A crystal with the wanted bulk modulus among crystals that contain oxygen

Which of 14 crystals that contain oxygen has a bulk modulus of 226 GPa, to within 5 GPa? I answer it with SevenNet-l3i5 in SevenNet, one candidate after another.

We already have the volume per atom for every candidate from earlier calculations. They are:

```
candidate  structure  volume per atom (Å³)
LuTiSi2O7       C2/c                 12.04
VAlAg4O6        F222                 12.54
HfZn2SiO6         R3                 10.54
ScIn3O6           R3                 12.94
TiVO4         I4_1md                 10.51
La3AlO6          R32                 15.65
Sc2RuBiO6         R3                 12.83
K3S2O             P3                 27.04
NaInO         P4/mmm                 16.51
CaZnO2           R3m                 15.13
La4B2N2O3         Cm                 14.57
SiGePb2O8       Cmm2                 11.61
BaCaHf2O6         Pm                 14.48
NaNb2BiO6      Fm-3m                 13.34
```

The choice follows a trend from earlier results for crystals that contain oxygen: a larger volume per atom mostly comes with a lower bulk modulus.

My first calculation is for NaNb2BiO6 and gives 167 GPa. Too low, so I move to a smaller volume per atom. TiVO4 has 10.51 Å³ and comes out at 223 GPa. This meets the target 226 GPa within the tolerance, and the search ends with this crystal.